## Share of S replaced by Se as a control on the density of Li2S (antifluorite)

The aim here is to find the share of S replaced by Se at which Li2S (antifluorite) attains a density of 2.592 g/cm³, to within 0.060 g/cm³. The density is computed with PBE in VASP. Calculations are available only at the following settings: 0, 25, 50, 75 and 100 %.

Starting at 50 %, the result is 2.297 g/cm³. That falls short of the target. To learn which way the value moves, a second run is made at 25 %, yielding 1.986 g/cm³. From a linear estimate based on the last two runs, the target should lie near 74 %. A run at the nearest available setting, 75 %, gives 2.584 g/cm³. This meets the target of 2.592 g/cm³ within the tolerance, which concludes the search after three runs.